For Sr6SnPbO2 (P4/mmm), we need the strain along [100] under uniaxial stress at which its volume per atom comes to 25.973 Å³ within 0.030 Å³. We find it with LDA runs in VASP. We can run at -2, -1, 0, +1 and +2 % only.

We start at −1 % and obtain 25.524 Å³. The value so far is too low. Since stretching a crystal usually gives it more volume, the next run uses 0 %, which gives 25.676 Å³.

The linear estimate from the last two runs is about +2.0 %. At +2 %, the nearest setting available, the result is 25.992 Å³. That is close enough to the target of 25.973 Å³, and the search stops here.

Below is every run from this study, in chronological order.

```json
[
  {"strain (%)": -1, "volume per atom (Å³)": 25.524},
  {"strain (%)": 0, "volume per atom (Å³)": 25.676},
  {"strain (%)": 2, "volume per atom (Å³)": 25.992}
]
```